The question is which of 12 silicon vacancies has a defect formation energy of 6.9 eV, within 0.2 eV. We calculate the defect formation energy one candidate at a time with PBEsol in VASP 6.6.1. Here is the outward shift of the neighbours of each candidate, taken from earlier calculations:

```
candidate	crystal structure	defect	mean outward shift of neighbours (Å)
ZnSiAs2	I-42d	Si vacancy, −1% biaxial strain in the (001) plane, cell of 31 atoms	-0.30
Si5SnC6	P3m1	Si vacancy (site 4 of 5), cell of 47 atoms	0.24
TiSi2C3	P3m1	Si vacancy (site 1 of 4), cell of 47 atoms	0.25
ZrBeSi	Cmcm	Si vacancy, +0.75% biaxial strain in the (10-10) plane, cell of 23 atoms	-0.13
Si3Ge	C2	Si vacancy (next to 4 Si), cell of 23 atoms	-0.27
CoNi3Si8	Pmmm	Si vacancy (next to 2 Co, 2 Ni and 6 Si), cell of 23 atoms	-0.01
Si11Sn	Cm	Si vacancy (site 3 of 11), cell of 23 atoms	0.20
Si3Ge3N8	P-6	Si vacancy, cell of 27 atoms	0.09
Si4SnC5	P3m1	Si vacancy (site 2 of 4), cell of 39 atoms	0.26
Ni3Si	Cu3Au type	Si vacancy, cell of 31 atoms	0.00
HfTiSi4	Amm2	Si vacancy (site 3 of 4), cell of 29 atoms	-0.02
HfTiSi3Ge	Cm	Si vacancy (next to 1 Ge, 1 Si and 4 Ti), cell of 23 atoms	-0.05
```

Earlier work on silicon vacancies gives a useful rule of thumb: larger outward shift of the neighbours, mostly higher defect formation energy. That is what steers the next pick.

1. First up is the Si vacancy in Si3Ge, with a defect formation energy of 2.8 eV.
2. Too low. Next is the Si vacancy in CoNi3Si8, whose outward shift of the neighbours is larger at −0.01 Å, and it gives 2.0 eV.
3. The result for the Si vacancy in CoNi3Si8 moved away from the target, against the rule of thumb, so outward shift of the neighbours is clearly not the whole story. We carry on. Since the value is too low, we try the Si vacancy in Si4SnC5, which has a larger outward shift of the neighbours of 0.26 Å. Result: 6.9 eV.

So this is the one, and the search ends here.